# The minimum direct gap of Mg3Zn2O5 (R-3m) as a function of strain along [0001] under uniaxial stress

At which strain along [0001] under uniaxial stress does the minimum direct gap of Mg3Zn2O5 (R-3m) come to 2.910 eV, within 0.020 eV? We answer this with PBEsol calculations in the unnamed code. Calculations are available only at -3, -1.5, 0, +1.5 and +3 %.

Starting at 0 %, we obtain 2.837 eV. The result lies below the target. To establish the direction, a second run at +1.5 % is needed, and it gives 2.743 eV.

From the last two runs, a linear estimate puts the target at about -1.2 %. The closest available setting is -1.5 %, which gives 2.920 eV. The target of 2.910 eV is thus met within the tolerance, and the search stops here.

The table below lists every run described above, in chronological order.

| strain (%) | minimum direct gap (eV) |
|---|---|
| 0 | 2.837 |
| 1.5 | 2.743 |
| -1.5 | 2.920 |